### Screening crystals that contain carbon for a specified elastic constant C33

Among 8 crystals that contain carbon, one is sought whose elastic constant C33 lies within 10.00 GPa of 533.08 GPa. Each candidate is calculated in turn with PET-OMat-S in UPET 0.3.1. The table below lists the formation energy of each candidate, taken from earlier calculations.

```
candidate          formation energy (eV/atom)
Si6SnC7 (I-4m2)                         -0.06
TiVC (P3m1)                             -0.57
PrCu3C2 (P6/mmm)                         0.63
MgAu2C2 (P-3m1)                          1.17
Nb4Cr2C3 (P-3m1)                        -0.29
Ti2SiCN2 (P3m1)                         -0.96
TaCr2CN2 (P3m1)                         -0.50
Nb2AlC (P6_3/mmc)                       -0.53
```

Earlier work on crystals that contain carbon shows that a higher formation energy is mostly found together with a lower elastic constant C33, and this is used to direct the search.

First to be calculated is MgAu2C2, with 140.95 GPa.

The result falls short of the target. The next candidate therefore has a lower formation energy: Si6SnC7 (-0.06 eV/atom), which gives 343.64 GPa.

This is too low, so a crystal with a lower formation energy is taken next: TiVC, with -0.57 eV/atom. It gives 335.27 GPa.

For TiVC the value moved in the wrong direction. The formation energy is thus not the only factor, and further candidates are calculated. Since the value lies below the target, Ti2SiCN2 is chosen for its lower formation energy of -0.96 eV/atom. Its result is 534.05 GPa.

This crystal is therefore the one sought, and no further candidates are examined.